In this example we search among 15 crystals of space group P-43m. The goal is a shear modulus of 72.63 GPa, within 5.00 GPa. We run PBEsol calculations in VASP, one candidate after another. Earlier calculations give the mean nearest-neighbour distance of each candidate. The table below lists these values.

| candidate | mean nearest-neighbour distance (Å) |
|---|---|
| Na2Cd3Se4 | 2.706 |
| Li4MgZn3As4 | 2.562 |
| Zn4S3O | 2.140 |
| B4SbP3 | 2.016 |
| SiC7 | 1.626 |
| Na3CaBiSe4 | 2.836 |
| Hg3PbSe4 | 2.707 |
| Mg3HgSe4 | 2.581 |
| Na3LiI4 | 2.875 |
| Al4AsP3 | 2.385 |
| Mg4TeSe3 | 2.608 |
| ZrTi3Ni4Sn4 | 2.553 |
| Si7C | 2.122 |
| LuY3Ni4Sb4 | 2.700 |
| Tl4SnS4 | 2.747 |

Earlier work on crystals of space group P-43m gives us a hint. If the mean nearest-neighbour distance is larger, the shear modulus is mostly lower. We follow this hint when choosing.

Our first choice is SiC7. For it we obtain 342.35 GPa. The value lies above the target. The next candidate should have a larger mean nearest-neighbour distance. Hg3PbSe4 has 2.707 Å, and it gives 5.99 GPa. By a straight line through the last two points, the target lies near 2.493 Å in mean nearest-neighbour distance. ZrTi3Ni4Sn4 (2.553 Å) is nearest and gives 74.45 GPa. That is a match. The crystal meets the target of 72.63 GPa, and the search ends after three runs.